At which thickness of a film with (010) faces does the band gap of SrS3 (Aea2) come to 1.51 eV, within 0.01 eV? We answer this with calculations using r2SCAN in the unnamed code. Runs are possible only at 4, 8.1, 12.1 and 16.1 Å, and the search therefore stays within this set.

We start at 16.1 Å and obtain 1.49 eV. With the first setting at the edge of the range and its value too low, the search has only one direction to go. It proceeds to 12.1 Å, which gives 1.51 eV. That meets the tolerance, so no further run is needed.